# Strain along [1-100] under uniaxial stress and the mean nearest-neighbour distance of Si2GeN4 (R3m)

The task is to find the strain along [1-100] under uniaxial stress that brings the mean nearest-neighbour distance of Si2GeN4 (R3m) to 1.8688 Å. A deviation of up to 0.0010 Å is accepted. We use GFN1-xTB in tblite. The calculations can be done at -2.4, -1.2, 0, +1.2 and +2.4 % only.

A first run at 0 % gives 1.8834 Å.

The current result is too high. Because stretching a crystal usually moves its atoms apart, the search turned to -2.4 %, which gave 1.8684 Å.

The target of 1.8688 Å is reached at -2.4 %, with 1.8684 Å.

Interpolation between the runs puts an exact value of 1.8688 Å near -2.34 %.